### A wanted mean nearest-neighbour distance for CrBr3 (R-3) by adjusting the biaxial strain in the (0001) plane

The aim is the biaxial strain in the (0001) plane at which CrBr3 (R-3) has a mean nearest-neighbour distance of 2.5024 Å, to within 0.0005 Å. Calculations use rev-vdW-DF2 in VASP. Runs are restricted to -1.5, -1, -0.5 and 0 %, and the search is confined to these settings.

First, −1.5 %: the run gives 2.4935 Å. It is known that stretching a crystal usually moves its atoms apart. Because the current value is too low, the next run used −1 % and obtained 2.4965 Å. A linear estimate puts the target at roughly −0.02 %, so the next run is at 0 %, the closest setting. It gives 2.5026 Å. This is within the tolerance. The search is complete after three runs.